# Maximum zone-centre phonon frequency without LO shift among crystals of four elements

For 11 crystals of four elements, the maximum zone-centre phonon frequency without LO shift is calculated successively with PBE in VASP 6.6.1 until one is found with a value of 516.0 cm⁻¹, within 30.0 cm⁻¹.

For each candidate the volume per atom is known from prior calculations, as set out below.

| candidate | structure | volume per atom (Å³) |
|---|---|---|
| NbAlCoNi | P4mm | 13.01 |
| MgZnCdO3 | Imm2 | 13.72 |
| YAlSi2O7 | C2 | 11.24 |
| ZnHgTeS | R3m | 28.05 |
| NaLiSO4 | P6_3 | 13.43 |
| Cd2PbSe2S | I-4m2 | 31.79 |
| Na2CaIN | P4/mmm | 23.40 |
| BaIn2SbP | P6_3mc | 33.06 |
| LuBi2ClO4 | P4/mmm | 16.99 |
| TaCd2BiO6 | R-3 | 14.21 |
| Sr2TiSnO6 | P4/mmm | 13.07 |

Earlier results for crystals of four elements show that those with a larger volume per atom mostly have a lower maximum zone-centre phonon frequency without LO shift, and this tendency guides the choice of candidates. The search begins with Sr2TiSnO6, for which the calculation gives 764.1 cm⁻¹. Since the value exceeds the target, the search turns to a crystal with a larger volume per atom, namely LuBi2ClO4 (16.99 Å³). The result is 535.1 cm⁻¹. The result matches the target of 516.0 cm⁻¹, so this crystal is the one sought, found after two runs.